The question here is at which shear strain between [001] and [110] the band gap of LiBr (rock salt) reaches 5.69 eV, within 0.01 eV, and we answer it with r2SCAN calculations in the unnamed plane-wave code. What we have to work with is a fixed set of settings, namely 0, +1.8, +3.6 and +5.4 %.

First we try 0 %. That gives 5.87 eV.

The first run lay at the limit of the available settings, and its value is too high. Of the settings left, +1.8 % is taken next. The result is 5.82 eV.

Drawing a straight line through the last two points puts the target near +6.5 %, so we go to +5.4 %, the closest available setting, and get 5.69 eV.

So we have hit the target of 5.69 eV within the tolerance, and it took three runs in total.